## Finding the share of Pd replaced by Au that gives Pd (fcc) a chosen volume per atom

The goal is to find the share of Pd replaced by Au that gives Pd (fcc) a volume per atom of 16.0 Å³, within 0.1 Å³. Calculations with PBE in GPAW are used for this. Runs are possible only at the following settings: 0, 25, 50, 75 and 100 %.

A first run is made at 50 %. It gives 16.7 Å³. The first result is too high. It is not yet clear which way to go. To find out, a run at 100 % follows. It gives 18.2 Å³. I drew a straight line through the last two results. It meets the target at about 27 %. The nearest setting is 25 %, which gives 16.0 Å³. This value is close enough to 16.0 Å³. No further runs are needed.